The biaxial strain in the (0001) plane at which Al3InO6 (R3) reaches a given in-plane stress

This part of the data set asks at which biaxial strain in the (0001) plane the in-plane stress of Al3InO6 (R3) reaches -10.93 GPa, within 1.00 GPa. The answer comes from calculations with PBEsol+D3(BJ) in SIESTA. The settings covered by the runs are -2, -1, +1 and +2 %. No other settings can be checked with this data.

The first setting tried is +2 %, and the result is 9.28 GPa. At this point the value is too high. The search continues on the side given by the fact that more stretching needs more tensile stress, which leads to -1 % and a result of -5.17 GPa. The last two runs define a straight line that meets the target at about -2.2 %. The nearest setting available is -2 %, where the calculation gives -10.66 GPa. This meets the target of -10.93 GPa within the tolerance. The search took three runs in total.